The aim is to identify, among 10 crystals that contain gold, one with a phonon-limited resistivity at 300 K of 22.8 μΩ cm within 0.7 μΩ cm. The candidates are calculated one after the other with PBEsol in the unnamed plane-wave code. Earlier calculations provide the Drude plasma energy for every candidate. These values are collected in the following table.

| candidate | structure | Drude plasma energy (eV) |
|---|---|---|
| InAuPd2Sn | P3m1 | 6.07 |
| AgAu | P3m1 | 8.44 |
| NiAuSnSb | P3m1 | 5.99 |
| Au2Sn | I4/mcm | 6.46 |
| Ag3Au | Cu3Au type | 8.65 |
| Au3Pt | P-6m2 | 7.19 |
| CuAu3 | Cu3Au type | 6.89 |
| AgAuPd2Sn2 | P-3m1 | 5.98 |
| In2CuAu | P-3m1 | 8.13 |
| InAu3 | Pmm2 | 7.54 |

The choice is guided by a trend seen in earlier results for crystals that contain gold: among them, a higher Drude plasma energy mostly goes with a lower phonon-limited resistivity at 300 K.

The first candidate is In2CuAu, for which a phonon-limited resistivity at 300 K of 8.0 μΩ cm is obtained. Since the value falls short of the target, a candidate with a lower Drude plasma energy is chosen, namely NiAuSnSb (5.99 eV). The calculation yields 11.8 μΩ cm. A crystal with a lower Drude plasma energy is needed because the last value is too low. The choice falls on AgAuPd2Sn2 (Drude plasma energy 5.98 eV), which gives 22.9 μΩ cm. Since this value lies within the tolerance, the crystal is identified as the one that was sought, three runs having been made in all.